Which of these 11 crystals that contain gallium has a formation energy of -2.08 eV/atom, within 0.03 eV/atom? To find out, I calculate the formation energy for one candidate at a time with MACE-MPA-0 in MACE.

From earlier calculations, the volume per atom of each candidate is already known. Here they are:

```
candidate,volume per atom (Å³)
Al3GaIn3P7 (R3m),23.2
GaSbP2 (P-4m2),24.7
YSc2Ga3N6 (Pm),11.3
GaCuSi2O6 (R3),9.4
ScGa3N4 (P-6m2),11.7
Ga6Sb2As3P (P3m1),20.3
Ga2AsP (Pm),22.2
AlGaInAs3 (Cm),25.5
GaAgSO (R3m),14.8
GaInAsP (C2),25.1
Y4GaAgHg2 (R-3m),24.8
```

For crystals that contain gallium, earlier results suggest that the volume per atom and the formation energy mostly rise together: a larger volume per atom tends to mean a higher formation energy. I chose the candidates with this in mind.

First came YSc2Ga3N6. Its formation energy came out at -0.91 eV/atom. Too high, so the search moved to a smaller volume per atom. The next candidate, GaCuSi2O6 with 9.4 Å³, gave -2.08 eV/atom. That matches the target of -2.08 eV/atom within the tolerance, so this is the crystal I was looking for. It took two runs to find it.